**Screening crystals of space group R3m for a target maximum zone-centre phonon frequency without LO shift**

The question was which of 13 crystals of space group R3m had a maximum zone-centre phonon frequency without LO shift of 444 cm⁻¹, within 10 cm⁻¹. The maximum zone-centre phonon frequency without LO shift was calculated for one candidate at a time with PBE+D3(BJ) in GPAW. Before the search, the mean nearest-neighbour distance of every candidate was available from earlier work, and these values were tabulated as follows.

```
candidate,mean nearest-neighbour distance (Å)
MoTeSe,2.59
Al2TeSe,2.55
InTe,2.81
InS,2.53
SbAsTe2S,2.83
NbBiC2,2.12
GaS,2.36
GaInAs2,2.51
Al2SeS,2.38
MoSeS,2.44
InSe,2.66
Mg2PCl,2.45
SbAsTeSe2,2.78
```

Earlier results for crystals of space group R3m showed that those with a larger mean nearest-neighbour distance mostly had a lower maximum zone-centre phonon frequency without LO shift, and this guided the choice of candidates. The search began with InTe, which gave 203 cm⁻¹. Since the result was too low, the next candidate was chosen with a smaller mean nearest-neighbour distance. This was Mg2PCl (2.45 Å), which gave 406 cm⁻¹. From the last two results, a straight line suggested a mean nearest-neighbour distance of about 2.38 Å. Among those left, Al2SeS was nearest at 2.38 Å, and its result was 477 cm⁻¹. The last two results, joined by a straight line, pointed to a mean nearest-neighbour distance of about 2.41 Å. The nearest remaining candidate, MoSeS with 2.44 Å, gave 438 cm⁻¹. It was thus the crystal the search had aimed at, and no further candidates were examined.